At which biaxial strain in the (001) plane does the volume per atom of PdPtSi (half-Heusler) reach 15.8 Å³, within 0.1 Å³? Calculations with PET-MAD-S 1.6 in UPET answer this question. At present, runs can be set up at -1.5, 0, +1.5 and +3 % only.

The search begins at −1.5 %, which gives 15.2 Å³. It is known that stretching a crystal usually gives it more volume. As the current value is too low, the next setting is 0 %, and it gives 15.3 Å³. Still short of the target after a step in the right direction, the search moves on to +1.5 %, which gives 15.5 Å³. According to a straight line through the last two runs, about +3.8 % should meet the target. The run at +3 %, the closest setting, gives 15.8 Å³. The target of 15.8 Å³ is met within the tolerance, and no further runs are needed.